Calculations with HSE06 in VASP 6.6.1 were made, one candidate at a time, to find which of 12 crystals that contain tellurium reached a minimum direct gap of 4.369 eV, within 0.070 eV. Prior to these calculations, PBEsol had been used to relax the crystal structures.

The mean atomic mass of each candidate was already known and is listed in the following table.

```
candidate           mean atomic mass (u)
GaInCu2Te4 (I-4)                  102.75
HgCdTe2 (P-4m2)                   142.05
PbTe (zinc blende)                167.40
RuTeSe (Pmn2_1)                   102.55
Be2Cd2Te3Se (C2)                   88.08
Ca2TeSe (P4/mmm)                   71.68
ZnCd3Te4 (P-43m)                  114.13
CdHg2Te3 (Imm2)                   149.40
CaGaInTe4 (I-4)                   105.00
Ta2Te2O9 (Fdd2)                    58.55
Ga2Te5 (I4/m)                     111.06
MgCd3Te4 (P-43m)                  108.99
```

In selecting candidates, I relied on the trend found earlier for crystals that contain tellurium: those with a higher mean atomic mass mostly showed a smaller minimum direct gap. Starting with CdHg2Te3, the minimum direct gap was found to be 0.422 eV. Since the result was too low, the next candidate was chosen with a lower mean atomic mass. This was Ta2Te2O9 (58.55 u), which gave 4.342 eV. This crystal therefore matched the target of 4.369 eV, and the search was complete after two runs.